Finding a target effective electron mass among crystals of space group P-4m2

This search goes through 8 crystals of space group P-4m2 until one reaches an effective electron mass of 0.59 mₑ within 0.02 mₑ. Calculations use PBEsol in GPAW, one candidate at a time.

The band gap of each candidate is known from earlier calculations:

```
candidate       band gap (eV)
LiInSe2                  1.19
KInSe2                   0.78
ZrHfGe2O8                2.94
CsKMgSe2                 1.51
YCuS2                    1.22
ScAlP2                   0.91
ScAlAs2                  0.80
Cs3RbAg2Bi2F12           2.46
```

The choice of candidate follows a trend seen in earlier results for crystals of space group P-4m2: a larger band gap mostly comes with a larger effective electron mass.

Starting with CsKMgSe2, we obtain an effective electron mass of 0.29 mₑ.

The result is below the target. We move to a larger band gap and try ZrHfGe2O8 (2.94 eV), which gives 0.58 mₑ.

This crystal meets the target of 0.59 mₑ within tolerance, so the search stops.